We seek, among 11 crystals of two elements, one with a minimum direct gap of 8.347 eV (tolerance 0.300 eV). Candidates are calculated one by one with DD-RSH-CAM in the unnamed plane-wave code. The crystal structures had previously been relaxed with r2SCAN. For every candidate the mean atomic mass is known in advance:

\begin{tabular}{lrr}
\hline
candidate & structure & mean atomic mass (u) \\
\hline
PbF3 & Fm-3m & 66.05 \\
SnF3 & Fm-3m & 43.93 \\
CdTe & R3m & 120.00 \\
CaO & rock salt & 28.04 \\
SiO2 & P3\_221 & 20.03 \\
GeF3 & Fm-3m & 32.41 \\
AlSe & Pnnm & 52.98 \\
GaSe & Pnnm & 74.35 \\
InSe & Pnnm & 96.90 \\
SrO2 & Cmcm & 39.87 \\
CdS & R3m & 72.23 \\
\hline
\end{tabular}

In earlier results for crystals of two elements, the mean atomic mass and minimum direct gap mostly move in opposite directions, a higher mean atomic mass going with a smaller minimum direct gap. This shapes the choice.

Starting with AlSe, the calculated minimum direct gap is 2.672 eV. Below target, so the next candidate has a lower mean atomic mass. This is SiO2, at 20.03 u, giving 11.238 eV. A linear estimate from the last two results gives a mean atomic mass of roughly 31.15 u. The closest remaining candidate is GeF3, at 32.41 u, which gives 8.391 eV. This crystal therefore meets the requirement, which ends the search.